The mean nearest-neighbour distance of In6SbAs4P (P3m1) should come to 2.6704 Å, within 0.0010 Å. The strain along [0001] under uniaxial stress that achieves this is sought with PET-OMat-S in UPET. The available settings are -1.2, 0, +1.2 and +2.4 %, and nothing in between can be run.

Run one: +2.4 %, giving 2.6860 Å. Because stretching a crystal usually moves its atoms apart, a value that is too high calls for a move toward +1.2 %. There the result is 2.6792 Å. The last two results, joined by a straight line, point to about -0.4 %. At 0 %, the closest setting, the value is 2.6710 Å. Here the search ends, since the result is within the tolerance.

Every run mentioned so far is collected in the following table, first to last.

```
strain (%),mean nearest-neighbour distance (Å)
2.4,2.6860
1.2,2.6792
0,2.6710
```